Strain normal to the plane of AlN (rock salt) as a function of biaxial strain in the (111) plane

Calculations with MACE-MPA-0 in MACE are used to identify the biaxial strain in the (111) plane that brings the strain normal to the plane of AlN (rock salt) to -0.271 %, within 0.030 %. The set of permitted settings comprises -2, -1, +1 and +2 % and nothing beyond these.

A first calculation is carried out at -1 % and returns 0.161 %.

The result so far is too high. The relation that a crystal that is stretched in a plane usually gets thinner across it determines the side on which the search continues, and the calculation at +1 % yields -0.170 %.

A straight line fitted to the last two values meets the target at approximately +1.6 %. The run at +2 %, the setting closest to this estimate, returns -0.345 %.

The search ends without a setting that meets the tolerance. The target of -0.271 % falls between the values obtained for +1 % and +2 %, two neighbouring settings, and the nearer result is that of +2 %, namely -0.345 %. Interpolating linearly between them gives an estimate of about +1.6 %.